What we set out to find was the biaxial strain in the (0001) plane that brought the density of ZnCdSeS (P3m1) to 4.851 g/cm³ within 0.006 g/cm³, using PET-OMat-S calculations in UPET 0.3.1. Only the settings -1, -0.5, 0, +0.5 and +1 % are admissible for the calculations.

At 0 %, the starting point, the calculation gave 4.820 g/cm³.

Since stretching a crystal usually lowers its density, and our value was too low, we went to -1 % next. It came out at 4.885 g/cm³.

We drew a straight line through the last two points, which hit the target near -0.48 %. We ran at -0.5 %, the closest setting we had, and got 4.851 g/cm³.

This was close enough to 4.851 g/cm³, so no further runs were needed.

For reference, this is every run we made, listed in the order we made them.

<table>
<tr><th>strain (%)</th><th>density (g/cm³)</th></tr>
<tr><td>0</td><td>4.820</td></tr>
<tr><td>-1</td><td>4.885</td></tr>
<tr><td>-0.5</td><td>4.851</td></tr>
</table>